We determine the biaxial strain in the (100) plane at which Ge2N2O (Cmc2_1) has a band gap of 2.666 eV. The tolerance is 0.010 eV. Calculations use PBE as implemented in GPAW. Calculations are available only at -1, 0, +1 and +2 %.

Our first run uses 0 % and returns 2.619 eV. This is below the target. We probe a second setting, -1 %, to find the trend. The result is 2.669 eV. This is within the tolerance, so no further run is needed.